We look among 10 crystals that contain bismuth for one with a mean nearest-neighbour distance of 1.9741 Å, within 0.0300 Å. The candidates are calculated one after the other with PBE, using Quantum ESPRESSO. The candidates, with their known mean atomic mass, are listed in the following table.

| candidate | mean atomic mass (u) |
|---|---|
| NaTi2BiO6 (P4mm) | 42 |
| KLi6BiO6 (R-3m) | 28 |
| GePbBiP (R3m) | 130 |
| YNiBi (half-Heusler) | 119 |
| BaSrCrBiSe6 (F-43m) | 96 |
| V6BiSb (P-6m2) | 80 |
| ZnPd2Bi (Heusler) | 122 |
| NaBiI2F2 (P4mm) | 87 |
| PdBi2 (C2/m) | 175 |
| K4Bi3 (Cmcm) | 112 |

Earlier results for crystals that contain bismuth show that those with a higher mean atomic mass mostly have a larger mean nearest-neighbour distance. This guides the choice of the next candidate.

Starting with NaBiI2F2, we obtain a mean nearest-neighbour distance of 2.7187 Å. That is too high, so the next candidate is a crystal with a lower mean atomic mass: NaTi2BiO6, whose mean atomic mass is 42 u. It gives 1.9582 Å. This is the crystal that was sought, so the search stops after two runs.